### Finding the share of O replaced by F that gives Si3GeO8 (C2/m) a chosen lattice parameter c

We look for the share of O replaced by F that gives Si3GeO8 (C2/m) a lattice parameter c of 4.3463 Å, to within 0.0070 Å. Each run is a PBE calculation in the unnamed plane-wave code. For this search, the available settings are 0, 4.17, 6.25 and 12.5 %. Values in between cannot be calculated.

At 6.25 %, the first run gives 4.3669 Å. The result is too high. One run says nothing about direction. So 12.5 % is tried. The result is 4.4498 Å.

The linear estimate from the last two runs is 4.7 %. Nearest to that is 4.17 %, which gives 4.3439 Å. The result matches 4.3463 Å within the tolerance. We stop here.